**The elastic constant C44 of crystals of space group Pm-3m that contain carbon and how to select by it**

We want to find, among 10 crystals of space group Pm-3m that contain carbon, a crystal with an elastic constant C44 of 211.2 GPa, allowing 6.0 GPa either way. The elastic constant C44 is calculated one candidate after another with MACE-MPA-0 in MACE.

The table below lists, for each candidate, the formation energy obtained in earlier calculations.

```
candidate	formation energy (eV/atom)
CdNi3C	0.033
Zr4C3N	-1.131
TaMo3C4	-0.034
Ta4C	-0.147
V3WC4	-0.310
Hf4C3N	-1.286
Ti4C3N	-1.108
HgPd3C	0.204
Hf3TaC4	-0.955
Ta3NbC4	-0.614
```

For crystals of space group Pm-3m that contain carbon, earlier results indicate that formation energy and elastic constant C44 mostly run against each other. A higher formation energy tends to mean a smaller value of elastic constant C44, and we let this steer the search.

We start with TaMo3C4, for which the calculation gives 116.2 GPa. That falls short, so we pick a candidate with a lower formation energy, namely Hf3TaC4 (−0.955 eV/atom), which yields 210.6 GPa. We have therefore found the crystal we were looking for, after two runs in total.